Candidates are drawn from 11 crystals of three elements, and for each in turn the volume per atom is calculated with PET-MAD-S 1.6 in UPET 0.3.1. The aim is a value of 15.92 Å³, within 0.30 Å³.

For all candidates the mean atomic mass is available in advance:

```
candidate  structure  mean atomic mass (u)
Ge2SnN4       P2_1/m                  45.7
GaPO4         C222_1                  27.4
MgHfB4          Immm                  41.0
YAlO3       P6_3/mmc                  32.8
ZrTiO4         P-4m2                  33.8
Zr3ZnCu2       Fd-3m                  77.7
TiTaSi2         Cmmm                  71.2
In8Sb3N5          Pm                  84.6
Zr2NbO6         Immm                  41.3
Cu3SeO2        P-6m2                  50.3
Ti2AlPt         P3m1                  79.4
```

The choice is guided by earlier results for crystals of three elements, in which a higher mean atomic mass is mostly accompanied by a larger volume per atom.

The first candidate is YAlO3, with a volume per atom of 11.76 Å³.

With the result below the target, Cu3SeO2 follows, having a mean atomic mass of 50.3 u, which is higher. Its result is 13.60 Å³.

Drawing a straight line through the two latest results gives a mean atomic mass of roughly 72.4 u. TiTaSi2, with 71.2 u, is nearest among those remaining and returns 15.15 Å³.

A straight line through the last two results puts the target at a mean atomic mass of about 81.6 u. Of the candidates left, Ti2AlPt comes nearest (79.4 u), and it gives 16.03 Å³.

This crystal meets the target within the tolerance and is the one sought, found after four runs.